# Crystals of space group F-43m: search by formation energy

This page follows a search among 12 crystals of space group F-43m for a formation energy of -1.23 eV/atom, within 0.10 eV/atom. Each candidate gets its own PBE calculation in SIESTA. Below, each candidate comes with its known mean atomic mass.

\begin{tabular}{lr}
\hline
candidate & mean atomic mass (u) \\
\hline
MnCoNiPb & 94.94 \\
MnCoNiGe & 61.30 \\
CdFe5O8 & 37.12 \\
MgSc2N2F2 & 25.75 \\
TaRuWMo & 140.45 \\
KIO4 & 38.33 \\
Li2AlAg & 37.18 \\
CsKTeCl6 & 56.92 \\
SrZrTiPbO6 & 52.99 \\
MgSc4ZnO8 & 28.39 \\
MnCoNiSn & 72.82 \\
MnCoNiSi & 50.16 \\
\hline
\end{tabular}

The choice of candidates follows earlier results for crystals of space group F-43m, in which those with a higher mean atomic mass mostly show a higher formation energy.

The first candidate is MnCoNiGe, and its formation energy comes out as -0.19 eV/atom. Since the value is too high, we try Li2AlAg, which has a lower mean atomic mass (37.18 u). It gives -0.26 eV/atom. Too high, so we pick MgSc2N2F2, with a lower mean atomic mass of 25.75 u, and get -2.40 eV/atom. From the last two points, a straight line gave about 32.00 u for the mean atomic mass at the target. MgSc4ZnO8, with 28.39 u, was nearest among those left and gave -3.18 eV/atom. For MgSc4ZnO8, the value goes the wrong way, which shows that the mean atomic mass is not all that counts. We need a higher result, so we take CdFe5O8, with a higher mean atomic mass of 37.12 u. The calculation gives -1.25 eV/atom. This crystal meets the target of -1.23 eV/atom, so the search ends after five runs.